### Which biaxial strain in the (001) plane gives Ba4ZrHf3S2O10 (P4mm) the effective electron mass we want?

At which biaxial strain in the (001) plane does the effective electron mass of Ba4ZrHf3S2O10 (P4mm) reach 0.522 mₑ, within 0.007 mₑ? We answer this with PBE calculations in VASP. In this exercise, calculations are limited to -1, 0, +1 and +2 %.

Starting at 0 %, we obtain 0.578 mₑ. This value is above the target. With only one point, the direction is not yet clear, so we try -1 % next and get 0.696 mₑ.

The result moved away from the target, so we switch sides and calculate at +1 %. It gives 0.537 mₑ. This is an improvement, but not yet enough, so we continue to +2 % and get 0.519 mₑ. This lies within the tolerance of the target, so no further runs are needed.